Using PBE in CP2K, I searched for the biaxial strain in the (100) plane at which the calculated density of SrCaCu2Se4 (P4/mmm) equals 4.896 g/cm³ to within 0.008 g/cm³. Calculations can be carried out only at the following settings: -2.25, -1.5, -0.75 and 0 %.

I began at −1.5 % and obtained 4.949 g/cm³.

The value obtained so far was too high. Since stretching a crystal usually lowers its density, I chose −0.75 % as the next setting, which gave 4.897 g/cm³.

This lies within the tolerance around the target of 4.896 g/cm³, so I ended the search after two runs.